We seek the pressure that brings the mean nearest-neighbour distance of SrTiO3 (cubic perovskite) to 2.128 Å, within 0.001 Å, using revPBE calculations in Quantum ESPRESSO 7.5. Given: calculations can be carried out at 0, 2, 4 and 6 GPa and at no intermediate or further setting.

First result, at 0 GPa, is 2.145 Å. The value is too high. Given that pressure usually brings the atoms closer together, the appropriate next setting is 4 GPa. The run with 4 GPa gives 2.128 Å. This is within the tolerance, and the search ends.